**Finding the right biaxial strain in its plane for a chosen mean nearest-neighbour distance in VAsBr (single layer)**

The task is to find the biaxial strain in its plane at which VAsBr (single layer) has a mean nearest-neighbour distance of 2.5639 Å, within 0.0009 Å, using PBE calculations in SIESTA 5.4.2. Runs are possible at 0, +1, +2 and +3 %, and at no other settings.

Starting at 0 %, the calculation gives 2.5457 Å. It is well established that stretching a crystal usually moves its atoms apart. Given that the current value is too low, +1 % is the natural next choice, and it yields 2.5519 Å. By a linear estimate from the last two runs, the target lies near +2.9 %. The run at +3 %, the nearest setting available, gives 2.5636 Å. Close enough: the search is complete.